Searching among crystals of space group P4mm for a crystal with a chosen maximum atomic spin moment

Calculations at the LDA level in FLEUR MaX-R8.1 are used here to find, one by one, which of 10 crystals of space group P4mm has a maximum atomic spin moment of 0.622 μB, within 0.090 μB. Relaxation of the structures had been done with PBEsol before this step. From earlier calculations, density of states near the Fermi level is already known for each candidate:

| candidate | DOS within 0.2 eV of the Fermi level (states/eV per atom) |
|---|---|
| MnFeCo3Ni3 | 1.418 |
| Co3Ni3Sb2 | 0.932 |
| Fe3NiPtIr | 1.351 |
| Co3Cu3Pt2 | 0.913 |
| Al2CoCu | 0.509 |
| CrInCuRu | 1.263 |
| Fe3CoNiPt | 1.091 |
| Al2CoAg | 0.557 |
| Ce2AsICl2 | 3.688 |
| MnFeCo3Pt3 | 1.295 |

Guiding the choice is a rule from earlier results for crystals of space group P4mm: a higher density of states near the Fermi level mostly comes with a larger maximum atomic spin moment.

The search begins with Fe3CoNiPt, which gives 2.716 μB.

Since the result is above the target, Al2CoCu is chosen next for its lower density of states near the Fermi level of 0.509 states/eV per atom. Its result is 0.518 μB.

Joining the last two results by a straight line gives a density of states near the Fermi level of about 0.537 states/eV per atom. Al2CoAg, with 0.557 states/eV per atom, is nearest among those left and yields 0.592 μB.

Being within the tolerance, this crystal concludes the search.